Among 11 point defects in crystals that contain oxygen, the aim is to find a crystal with a change in volume per atom of 4.877 %, within 0.200 %. The calculations use HSE06 in the unnamed plane-wave code and treat one candidate at a time. The following table lists the distance to the site's neighbours of each candidate, taken from earlier calculations.

| candidate | crystal structure | defect | mean distance to neighbours (Å) |
|---|---|---|---|
| In2Ge2O7 | C2/m | 10% Si | 1.633 |
| SiO2 | Ibam | 4.17% Se | 2.216 |
| Sc2O3 | C2/m | Se-doped, cell of 45 atoms | 2.509 |
| NiO | R-3m | S-doped, cell of 28 atoms | 2.238 |
| ScZn3AlO6 | R3m | Ga-doped, cell of 44 atoms | 1.884 |
| YTaO4 | P2/c | 12.5% Se | 2.498 |
| AlWO4 | C2/m | B-doped, cell of 36 atoms | 2.044 |
| Sr2Hf3O8 | C2/m | S-doped, cell of 26 atoms | 2.516 |
| Y3TaO7 | Cmcm | La-doped, cell of 44 atoms | 2.542 |
| CaSnO3 | R-3 | Pb-doped, cell of 40 atoms | 2.170 |
| La2BiO2 | I4/mmm | S-doped, cell of 25 atoms | 2.639 |

In earlier results for point defects in crystals that contain oxygen, a larger change in volume per atom is mostly found together with a larger distance to the site's neighbours. This helps in picking the next candidate. Starting with B-doped AlWO4, the calculation gives 2.411 %. The result lies below the target. The next candidate therefore has a larger distance to the site's neighbours: SiO2 with 4.17% Se, at 2.216 Å, which gives 4.787 %. This matches the target of 4.877 %, so the search stops with this crystal.